Which of 9 crystals that contain fluorine has an elastic constant C12 of 19.0 GPa, within 1.0 GPa? The elastic constant C12 is calculated with BLYP in SIESTA 5.4.2, one candidate at a time.

Earlier calculations give the volume per atom of each candidate, listed below.

```
candidate         volume per atom (Å³)
ScF3 (ReO3 type)                  17.0
Cs2IF (P4/mbm)                    43.0
MgF2 (fluorite)                   10.7
InF3 (ReO3 type)                  18.8
CaF2 (fluorite)                   14.4
CsRbSiF6 (F-43m)                  19.5
SrF2 (fluorite)                   17.3
YF3 (ReO3 type)                   21.3
CsRbGeF6 (F-43m)                  20.6
```

Earlier results for crystals that contain fluorine show that those with a larger volume per atom mostly have a lower elastic constant C12. This guides the choice of candidates.

The first candidate is SrF2, with an elastic constant C12 of 42.2 GPa. That is too high, so a crystal with a larger volume per atom comes next: Cs2IF, with a volume per atom of 43.0 Å³. It gives 7.3 GPa. Too low. Next is YF3, whose volume per atom is smaller at 21.3 Å³. Result: 12.4 GPa. Below target, so the search moves to InF3, with a smaller volume per atom (18.8 Å³), and obtains 18.9 GPa. The search therefore ends: this is the crystal sought.